## Cu4O3 (I4_1/amd): setting band gap by biaxial strain in the (110) plane

This search looks for the biaxial strain in the (110) plane at which the band gap of Cu4O3 (I4_1/amd) comes to 1.80 eV, to within 0.01 eV. PBEsol+DMFT calculations, run in w2dynamics 1.1.5 on the bands of Quantum ESPRESSO 7.5. Before this step, each structure was relaxed with r2SCAN. The DMFT results are for the paramagnetic state at 600 K. The grid of settings is fixed at -2.4, -1.6, -0.8 and 0 %, so every run has to use one of these.

Starting at 0 %: 1.90 eV. Starting at an end of the range gave a value that was too high. That leaves settings on one side only. The next run uses -0.8 % and gives 1.89 eV. Moving further in the same direction, to -1.6 %: 1.84 eV. Drawing a line through the last two results gives about -2.24 %. At -2.4 % the result is 1.81 eV. This is within tolerance of the target, so the search ends.